We look for a crystal with a density of 8.66 g/cm³, give or take 0.20 g/cm³, among 11 crystals that contain vanadium. The calculations use MACE-MPA-0 in MACE and are done for one candidate at a time. The table below lists the candidates with their mean atomic mass, which is already known.

| candidate | structure | mean atomic mass (u) |
|---|---|---|
| TaNb4VC2N4 | Cm | 56.96 |
| VFeCo2N | Pmmm | 47.73 |
| VCdO3 | I4/mcm | 42.27 |
| TaV2CN2 | Amm2 | 53.81 |
| VMn2Al | Pm-3m | 46.95 |
| Ti2V2PdSi3 | Pm | 48.54 |
| V2CoAu | P4/mmm | 89.45 |
| ZrVCo2Si2 | Pmn2_1 | 52.70 |
| Ta3Nb4VC6N2 | Cm | 66.59 |
| VWO5 | Pmn2_1 | 44.97 |
| V3Cr | Fm-3m | 51.21 |

Among crystals that contain vanadium, a higher mean atomic mass mostly goes with a higher density, according to earlier results. This helps us choose the next candidate.

1. Starting with Ti2V2PdSi3, we find a density of 5.50 g/cm³.
2. Since the value is too low, we look for a higher mean atomic mass. Ta3Nb4VC6N2, at 66.59 u, gives 9.78 g/cm³.
3. The linear estimate from the last two results is a mean atomic mass of about 61.87 u. We take TaNb4VC2N4, whose mean atomic mass of 56.96 u is nearest, and obtain 8.73 g/cm³.

We have found the crystal we were looking for, which ends the search.